Dependence of the mean nearest-neighbour distance of Si4Ge5Sn (I-4m2) on biaxial strain in the (001) plane

Calculations with PET-OMAD-S in UPET 0.3.1 are used to identify the biaxial strain in the (001) plane that brings the mean nearest-neighbour distance of Si4Ge5Sn (I-4m2) to 2.449 Å, within 0.003 Å. Only the settings -1.5, 0, +1.5 and +3 % are accessible to calculation.

The starting point is 0 %, which gives 2.428 Å. The result so far is too low. The relation that stretching a crystal usually moves its atoms apart determines the side on which the search continues, and the calculation at +1.5 % yields 2.441 Å. The last two runs, joined by a straight line, indicate the target at roughly +2.4 %. The closest setting that can be used is +3 %, where the result is 2.454 Å. The target of 2.449 Å is bracketed by the results for +1.5 % and +3 %, which are neighbours among the available settings, and neither is within the tolerance. The setting +3 % comes nearest, with 2.454 Å, and a straight-line interpolation suggests that the target corresponds to about +2.4 %.